## Candidate search for a specified minimum optical phonon frequency among crystals of space group Pmm2

This search looked for a crystal among 9 crystals of space group Pmm2 whose minimum optical phonon frequency was 89 cm⁻¹ to within 2 cm⁻¹. Each candidate was calculated separately with PET-OMat-S in UPET 0.3.1.

Earlier calculations had already given bulk modulus for every candidate. These values are listed below.

| candidate | bulk modulus (GPa) |
|---|---|
| CrRu6Mo | 272.91 |
| Ga3InSbN3 | 99.43 |
| Fe2Ni3Pd2Ru | 144.99 |
| Ta3Cr3Ga2 | 173.95 |
| Mn2FeCo | 179.99 |
| V3Cr3Ga2 | 163.34 |
| In2Ni3Cu2Ag | 123.14 |
| Nb3Cr3Ga2 | 159.90 |
| Sc2HfNbAg4 | 95.66 |

Candidates were picked using a trend seen in earlier results for crystals of space group Pmm2, where those with a higher bulk modulus mostly showed a higher minimum optical phonon frequency.

1. The search began with V3Cr3Ga2, whose minimum optical phonon frequency came out as 113 cm⁻¹.
2. Since the last result exceeded the target, In2Ni3Cu2Ag was tried next, as its bulk modulus of 123.14 GPa was lower. It gave 88 cm⁻¹.

The tolerance was met with this crystal, and the search ended.